We look for a crystal among 11 crystals of space group C2/m whose refractive index is 1.663, to within 0.020. Each candidate is calculated in turn with r2SCAN+D3(BJ), using the unnamed code. For each candidate, the band gap is already known from previous calculations. The values are:

| candidate | band gap (eV) |
|---|---|
| Ba2LaTaO6 | 4.1 |
| Al2GaAg3O6 | 1.7 |
| Ba2LaNbO6 | 3.6 |
| AlGa2Ag3O6 | 1.4 |
| Si3GeO8 | 5.0 |
| Mg2GeSnO6 | 3.3 |
| MgAs2O6 | 3.3 |
| In2Ge2O7 | 2.8 |
| MgSb2O6 | 2.1 |
| MgP2O6 | 5.9 |
| Si3CO8 | 3.7 |

Among crystals of space group C2/m, a larger band gap has mostly gone together with a lower refractive index in earlier results. The search uses this as a guide.

We start with In2Ge2O7, which gives 1.890. The result lies above the target. We therefore move to a larger band gap and calculate Si3CO8 (3.7 eV), which yields 1.984. For Si3CO8 the value moved the wrong way, which shows that the band gap is not the only factor. The search continues from here. Since the value is too high, the next candidate is MgP2O6, with a larger band gap of 5.9 eV. Its result is 1.649. It matches the target of 1.663 within the tolerance, and the search stops after three runs.